# Finding the strain along [001] under uniaxial stress at which Mg2Si (antifluorite) has the desired volume per atom

For Mg2Si (antifluorite), the strain along [001] under uniaxial stress is sought at which the volume per atom equals 20.62 Å³ to within 0.04 Å³. The calculations use PBEsol in Quantum ESPRESSO. Calculations are possible at -3, -1.5, 0, +1.5 and +3 % and at no other settings.

The search begins at 0 %, with a result of 21.04 Å³.

It is known that stretching a crystal usually gives it more volume. With the current value too high, this points to −1.5 % as the next setting, which gives 20.84 Å³.

The last two runs, joined by a straight line, point to about −3.1 %. At −3 %, the nearest setting available, the result is 20.64 Å³.

The target is 20.62 Å³, and this result falls within the tolerance. The search ends after three runs.